**Electronic permittivity among crystals of space group I4_1/amd**

This section looks for an electronic permittivity of 4.18, to within 0.10, among 11 crystals of space group I4_1/amd. The electronic permittivity of each candidate is computed separately with PBEsol in the unnamed code.

The minimum direct gap of each candidate, known from earlier calculations, is listed below.

| candidate | minimum direct gap (eV) |
|---|---|
| PaYO4 | 3.1 |
| SrAg2O2 | 1.5 |
| HfSiO4 | 5.7 |
| TaBO4 | 3.6 |
| SrCu2O2 | 1.7 |
| SnO2 | 1.9 |
| ThSiO4 | 5.1 |
| CaAg2O2 | 1.4 |
| ZrSiO4 | 4.9 |
| ZrO2 | 4.1 |
| HfSiS4 | 1.8 |

For crystals of space group I4_1/amd, earlier results indicate that the electronic permittivity is mostly lower where the minimum direct gap is larger. The choice of candidates follows this. For the first candidate, SrCu2O2, the electronic permittivity comes out as 6.27. Being above the target, this calls for a larger minimum direct gap. ZrO2, at 4.1 eV, gives 4.48. From a straight line through the two latest results, the target corresponds to a minimum direct gap of roughly 4.5 eV. Among the remaining crystals, ZrSiO4 (4.9 eV) is closest. Its result is 4.19. This crystal meets the target of 4.18 within the tolerance, and the search stops.